Target: a maximum zone-centre phonon frequency without LO shift of 161.76 cm⁻¹, with a tolerance of 10.00 cm⁻¹, from a pool of 9 crystals of four elements. We calculate candidates one by one with PET-OMat-S in UPET 0.3.1. Here is the mean nearest-neighbour distance of each candidate, as found in earlier calculations.

| candidate | structure | mean nearest-neighbour distance (Å) |
|---|---|---|
| CoCuRhMo | I-4m2 | 2.602 |
| InCu2AuSn2 | I4mm | 2.746 |
| Al2Ga3SbAs4 | R3m | 2.503 |
| Zr2HfTaSi4 | Pmm2 | 2.682 |
| GaIn2Sb2N | P3m1 | 2.445 |
| HfNbW2Si4 | Pmm2 | 2.579 |
| Hf2TiTaN4 | Cmmm | 2.212 |
| Ti3Co3SiGe2 | P-62m | 2.446 |
| Zr2TaSiC2 | P3m1 | 2.350 |

Earlier results for crystals of four elements show that those with a larger mean nearest-neighbour distance mostly have a lower maximum zone-centre phonon frequency without LO shift. We use this to choose the next candidate. First up is Hf2TiTaN4, which gives 572.51 cm⁻¹. Too high, which points to a larger mean nearest-neighbour distance. Zr2HfTaSi4, at 2.682 Å, gives 372.00 cm⁻¹. Since that is too high, we choose InCu2AuSn2, with a larger mean nearest-neighbour distance of 2.746 Å, and obtain 165.84 cm⁻¹. The search stops with this crystal, since it is the one we were looking for.